### Locating the biaxial strain in the (001) plane at which KLaTi2O6 (Amm2) reached the desired mean nearest-neighbour distance

The search concerned KLaTi2O6 (Amm2): at which biaxial strain in the (001) plane would its mean nearest-neighbour distance be 2.107 Å, within 0.002 Å? It was carried out with vdW-DF-C09 in SIESTA. Only the settings -2, -1, 0, +1 and +2 % were open to calculation.

At 0 %, the first calculation yielded 2.094 Å. The current result was too low. As stretching a crystal usually moves its atoms apart, the setting was moved to +1 %, where the value came out at 2.102 Å. A straight line through the two most recent runs met the target at roughly +1.6 %. Since +2 % was the nearest available setting, it was taken next. It gave 2.106 Å. Since the value was within the tolerance, the search concluded, having required three runs in all.